Calculations with SevenNet-l3i5 in SevenNet, made for one candidate at a time, are used to identify which of 12 crystals that contain mercury has a bulk modulus of 55 GPa, within 3 GPa. Earlier calculations give the mean nearest-neighbour distance of each candidate, as listed below.

```
candidate	mean nearest-neighbour distance (Å)
Zn2CdHgS4 (P3m1)	2.4371
Zn4HgTe2Se3 (R3m)	2.5569
Zn4HgTeSe4 (Imm2)	2.5379
Ba2CdHgO4 (P4/mmm)	2.2646
Ca3HgO4 (P4/mmm)	2.4065
GaHgSbTe (R3m)	2.7215
Hg6Sb3As (R-3m)	2.8821
Cd2HgF6 (P-3m1)	2.3776
ZnCd2HgS4 (Amm2)	2.4712
Cd2HgSe2S (I-4m2)	2.6427
CdHgTeS (P3m1)	2.6453
HgPbO3 (R32)	2.2431
```

Previous results show a trend within crystals that contain mercury: a larger mean nearest-neighbour distance mostly goes with a lower bulk modulus. The search uses this to choose. The search starts with GaHgSbTe, whose bulk modulus is found to be 31 GPa. Because the last result is too low, Zn4HgTe2Se3 is chosen next for its smaller mean nearest-neighbour distance, 2.5569 Å. It yields 47 GPa. A straight line through the last two results places the target at a mean nearest-neighbour distance of about 2.4746 Å. Of the remaining candidates, ZnCd2HgS4 comes closest (2.4712 Å), and it gives 55 GPa. Since its value falls within the tolerance, this crystal is the one sought.